This section shows how the biaxial strain in the (001) plane needed for a mean nearest-neighbour distance of 2.457 Å in ZnPbP2 (I-42d) can be found by calculation. We accept a deviation of 0.001 Å and use r2SCAN in the unnamed plane-wave code. Only the settings 0, +1, +2 and +3 % are available for the calculations.

The first run, at +3 %, gives 2.466 Å. The value so far is too high. We know that stretching a crystal usually moves its atoms apart, so the next setting to try is +2 %. It gives 2.457 Å. This lies within the tolerance, and we stop the search at this point.